Aim: find which of 12 crystals of space group P3m1 reaches an elastic constant C33 of 117.95 GPa, give or take 10.00 GPa. Method MACE-MPA-0, program MACE, one crystal at a time. I collect the volume per atom of each candidate from earlier calculations in the table below.

```
candidate   volume per atom (Å³)
ZrTiMoN3                   10.78
Mo2Si3C5                   11.42
NiRu2SiGe2                 13.21
BeHg2Te3                   32.01
MgVN2                      10.51
InAgSe2                    29.29
Ta4NbVC2N4                 10.74
SiGe2Sn3                   28.04
Al3GaPN3                   12.75
Al2GaCo2                   13.73
MgCdCoO3                   13.73
SiGe7                      23.04
```

My choice follows earlier results for crystals of space group P3m1, in which a larger volume per atom mostly came with a lower elastic constant C33. For SiGe7, the first candidate, the elastic constant C33 is 161.69 GPa. The result is too high. Next is InAgSe2, with a volume per atom of 29.29 Å³, which is larger. It gives 66.55 GPa. Taking the last two results as a straight line, the target lies at a volume per atom near 25.91 Å³, so I calculate SiGe2Sn3 (28.04 Å³) next: 94.77 GPa. No match found. I made three runs in total. The data so far and the search rule suggest the crystal should have a volume per atom from 23.04 Å³ to 28.04 Å³, but every candidate left untried falls outside that range. The closest was SiGe2Sn3 (94.77 GPa).